**Which pressure gives HgTe (P3_121) the wanted lattice parameter c**

For HgTe (P3_121), the pressure is varied until the lattice parameter c comes within 0.01 Å of 10.02 Å. All runs use PBEsol in VASP 6.6.1. Runs are available only at 0, 1, 2, 3 and 4 GPa.

At 0 GPa, the first result is 10.17 Å. The last result was too high. The choice of the next setting follows from the fact that pressure usually shortens the lattice parameters. That setting is 2 GPa. It yields 10.06 Å. The last two points, joined by a straight line, meet the target at about 2.7 GPa. The closest setting on offer is 3 GPa. There the value is 10.02 Å. That is within the allowed distance from 10.02 Å. The search is complete.